### Solution: choosing one of the crystals of space group P-3m1 that contain oxygen by its density

I want to find, among 12 crystals of space group P-3m1 that contain oxygen, one with a density of 3.933 g/cm³ within 0.200 g/cm³. Each candidate is calculated separately with vdW-DF-cx in SIESTA. Below is the mean atomic mass of every candidate, known before the search.

```
candidate    mean atomic mass (u)
RbK2Cr2AgO8                 35.97
ZrMo2O8                     37.37
La2SeO2                     77.76
Ti2SnPb3O9                  65.34
ZrTi2Pb3O9                  63.50
CaH2O2                      14.82
K3Cr2AgO8                   32.65
GaInCu2O4                   46.95
AlGaCu2O4                   35.97
HfTi2Pb3O9                  69.32
La2SO2                      68.38
Na2NiO2                     27.33
```

Earlier results for crystals of space group P-3m1 that contain oxygen show that those with a higher mean atomic mass mostly have a higher density. I use this to choose the next candidate.

First I calculate CaH2O2: 2.325 g/cm³. Too low. I move to a higher mean atomic mass and choose Na2NiO2 (27.33 u), which gives 3.267 g/cm³. The result is below the target. Next I try RbK2Cr2AgO8, whose mean atomic mass is higher (35.97 u), and obtain 3.653 g/cm³. I draw a straight line through the last two results. It meets the target at a mean atomic mass near 42.24 u, so I take GaInCu2O4, with 46.95 u, and get 6.205 g/cm³. The straight line through the last two results crosses the target at a mean atomic mass of about 37.17 u. I therefore calculate ZrMo2O8 (37.37 u), which gives 3.993 g/cm³. The result is within the tolerance, so this is the crystal I wanted.